The search here runs through 10 films with (010) faces, looking for an electron affinity of 3.61 eV within 0.09 eV. Each candidate is calculated in turn with optB86b-vdW, using VASP. Before these calculations, the crystal structures had been relaxed with PBEsol.

The table below lists the band gap of each candidate, taken from earlier calculations.

| candidate | crystal structure | film | band gap (eV) |
|---|---|---|---|
| SiGe3(010) | Imm2 | 19.6 Å, H-capped | 0.2 |
| Mg2SeS(010) | Pmmn | 16.0 Å | 2.0 |
| Mg2SnS3(010) | Immm | 13.7 Å | 1.1 |
| Ga3InN4(010) | Cm | 6.5 Å | 1.2 |
| CsPbBr3(010) | Pnma | 9.1 Å | 3.2 |
| GeSnTe2(010) | Cm | 8.6 Å | 0.4 |
| CsHClF(010) | Ima2 | 10.3 Å | 4.8 |
| BaCSNCl(010) | P2_1/m | 6.9 Å | 3.7 |
| MgZnO2(010) | Pmc2_1 | 16.8 Å | 1.7 |
| Ga2Se3(010) | Cc | 17.5 Å | 1.2 |

For films with (010) faces, earlier calculations suggest that the electron affinity is mostly smaller when the band gap is larger. The choice of candidates follows that trend.

The first candidate is CsPbBr3(010), and its electron affinity comes out as 2.83 eV. To bring the value up, a crystal with a smaller band gap is chosen: Mg2SeS(010), at 2.0 eV. It gives 3.13 eV. Below the target, then. Next in line is Ga3InN4(010), chosen for its smaller band gap of 1.2 eV, and it gives 4.61 eV. Going by a straight line through the last two results, the target should sit at a band gap of about 1.7 eV. Next comes MgZnO2(010) (1.7 eV), giving 3.62 eV. This crystal fits, and the search ends here.